Calculations with GFN1-xTB in tblite 0.8.0 are run on 8 crystals of space group I-4m2 in turn. The aim is a band gap of 2.23 eV. The tolerance is 0.08 eV. Each candidate's mean atomic mass is available before the search starts. The values are as follows.

```
candidate,mean atomic mass (u)
NbSi4C5,26.53
Si6GeC7,23.23
B7As2N5,21.11
Si5Ge4C,44.30
Si6SnC7,26.52
Si2C3,18.44
Si5Ge3C2,38.23
Si6PbC7,32.84
```

The choice of candidates is guided by earlier results for crystals of space group I-4m2. In these, the band gap is mostly smaller when the mean atomic mass is higher.

The search begins with NbSi4C5, which gives a band gap of 0.00 eV.

Since the value is too low, the next crystal needs a lower mean atomic mass. B7As2N5 has a mean atomic mass of 21.11 u. Its calculated value is 2.18 eV.

The sought crystal has been found. No further candidates are checked.